This section determines the strain along [0001] under uniaxial stress at which Ge3N4 (P6_3/m) has a uniaxial stress of 5.4 GPa, to within 0.5 GPa, using PBE calculations in SIESTA. I could run the calculations only at the following settings: -1.6, -0.8, +0.8 and +1.6 %.

A first run at −0.8 % resulted in −2.7 GPa. The last result was too low, and because more stretching needs more tensile stress, the following run used +1.6 %. It returned 5.1 GPa. This is within the tolerance, so the search ended there after two runs.